This search asks which biaxial strain in the (001) plane gives ZrTi6N7 (C2/m) a strain normal to the plane of -1.1 %, within 0.1 %. The calculations are done with PET-OMAD-S in UPET. Runs can be done at -1.6, -0.8, +0.8 and +1.6 %, but not at any setting in between or beyond.

The search begins at +0.8 %, with a result of -0.6 %. Physics helps here: a crystal that is stretched in a plane usually gets thinner across it. As the current value is too high, we move to +1.6 %. The result is -1.2 %.

This lies within the tolerance, and we stop here after two runs. Interpolation between the runs places exactly -1.1 % at about +1.467 %.